Calculations with VASP 6.6.1, using r2SCAN+rVV10, are performed candidate by candidate in order to find which of 8 crystals that contain molybdenum has a maximum atomic spin moment of 3.88 μB, within 0.06 μB. All structures had been relaxed beforehand at the PBE level. The density of states near the Fermi level of every candidate is already known from previous calculations. The values are as follows.

| candidate | DOS within 0.2 eV of the Fermi level (states/eV per atom) |
|---|---|
| Ba2FeMoO6 (Fm-3m) | 0.19 |
| Ba2CoMoO6 (Fm-3m) | 0.48 |
| PtMoSe4 (Cmmm) | 0.57 |
| FeCoMo4B4 (P4/m) | 0.50 |
| Co6WMo (P-6m2) | 0.64 |
| CrMoB4 (Immm) | 0.38 |
| CrMoB4 (P6/mmm) | 0.31 |
| VMoSe4 (Cmmm) | 0.70 |

Which candidate to try is decided with reference to crystals that contain molybdenum, for which earlier work shows that a higher density of states near the Fermi level is mostly accompanied by a smaller maximum atomic spin moment.

First in line is Co6WMo, with a calculated maximum atomic spin moment of 0.80 μB.

The value lies below the target, and Ba2FeMoO6, whose density of states near the Fermi level of 0.19 states/eV per atom is lower, is tried next. The result is 3.88 μB.

This is the crystal that was looked for, and no further candidates need be examined.